Solving for the biaxial strain in the (001) plane at which Cs2Sn2I3Br3 (Pmmm) reaches a target minimum direct gap

We seek the biaxial strain in the (001) plane at which Cs2Sn2I3Br3 (Pmmm) has a minimum direct gap of 0.80 eV, within 0.02 eV. The calculations use HSE06@PBE in GPAW. The structures used here come from a relaxation with PBE. Only the following settings can be computed: -1.5, -0.75, 0, +0.75 and +1.5 %.

The search begins at 0 %. This gives 0.92 eV. The value is too high. With one run, the direction is unclear. We add a run at −0.75 %, with result 0.81 eV. This is within the tolerance. The search ends.